Finding a chosen volume per atom among crystals of space group P-43m that contain nitrogen

Using VASP with LAK, candidates among 13 crystals of space group P-43m that contain nitrogen are calculated one by one until one has a volume per atom of 10.80 Å³, within 0.60 Å³. Candidates with their known mean atomic mass:

| candidate | mean atomic mass (u) |
|---|---|
| In4P3N | 71 |
| Al3BN4 | 18 |
| In4As3N | 87 |
| Al3SbN4 | 32 |
| GaAl3N4 | 26 |
| In4Sb3N | 105 |
| Ga4Sb3N | 82 |
| ScAl3N4 | 23 |
| GaIn3N4 | 59 |
| AlIn3N4 | 53 |
| Ga3AlN4 | 37 |
| TiAl3N4 | 23 |
| Al3AsN4 | 26 |

Earlier results for crystals of space group P-43m that contain nitrogen show that those with a higher mean atomic mass mostly have a larger volume per atom. This guides the choice. Beginning with In4P3N gives 23.73 Å³. To bring the value down, Al3BN4 is chosen (mean atomic mass 18 u, lower). Result: 9.30 Å³. The result is below target. Next comes TiAl3N4, whose mean atomic mass is higher at 23 u, and it gives 11.07 Å³. This crystal fits the target, and the search ends after three runs.